Which of these 10 crystals of two elements has a band gap of 4.8 eV, within 0.2 eV? I calculated the band gap one candidate at a time with revPBE in Quantum ESPRESSO 7.5. The crystal structures were relaxed with PBEsol beforehand.

For reference, the mean atomic mass of each candidate, known beforehand:

```
candidate  structure  mean atomic mass (u)
SnO2           I-42d                  50.2
ZrO2            Pbcn                  41.1
AgI        rock salt                 117.4
SiO2        P4_12_12                  20.0
CdO         P4_2/mnm                  64.2
NiO             R-3m                  37.3
Ge3N4          Fd-3m                  39.1
PtSi            Pnma                 111.6
MgO        rock salt                  20.2
ZnTe        wurtzite                  96.5
```

Guide for the choice: in earlier results for crystals of two elements, those with a higher mean atomic mass mostly have a smaller band gap. SnO2 goes first and comes out at 2.5 eV. That's too low, so next is a crystal with a lower mean atomic mass: SiO2, at 20.0 u. It gives 5.9 eV. A linear estimate from the two most recent results suggests a mean atomic mass of approximately 29.8 u. The nearest remaining candidate is NiO, with 37.3 u, which yields 0.8 eV. The last two results, joined by a straight line, point to a mean atomic mass of about 23.7 u. Among the candidates left, MgO is nearest, with 20.2 u, and gives 4.9 eV. So this crystal is the one, and no further candidates need checking.